## Finding the strain along [11-20] under uniaxial stress that gives TaNbN2 (P-6m2) a chosen volume per atom

At which strain along [11-20] under uniaxial stress does the volume per atom of TaNbN2 (P-6m2) reach 11.08 Å³, within 0.02 Å³? Calculations with PBE in CP2K 2026.2 answer this. Only 0, +1.5, +3 and +4.5 % are possible as settings for the runs.

Starting at +3 %, the calculation gives 11.14 Å³. So far the result is too high. It is known that stretching a crystal usually gives it more volume. This points to 0 % as the next setting, which gives 10.95 Å³. Drawing a straight line through the last two results puts the target near +2.1 %. The next run is at +1.5 %, the nearest setting available, and gives 11.04 Å³. The target of 11.08 Å³ falls between two neighbouring settings, +1.5 % and +3 %. Neither result is close enough. The closer of the two is +1.5 %, which gives 11.04 Å³. Drawing a straight line between the results, the target corresponds to about +2.1 %.